The aim is to find the biaxial strain in the (001) plane at which Ga2FeTe4 (P-42m) has a mean nearest-neighbour distance of 2.5923 Å, to within 0.0005 Å. I use PBEsol in the unnamed plane-wave code. The settings I can compute are limited to 0, +1, +2 and +3 %.

At 0 %, the result is 2.5822 Å. The value so far is too low. Since stretching a crystal usually moves its atoms apart, I moved to +1 %, which gives 2.5860 Å. A linear estimate from the two latest runs gives about +2.7 %. The closest setting I can use is +3 %. It gives 2.5926 Å. This meets the target within the tolerance, which ends the search after three runs.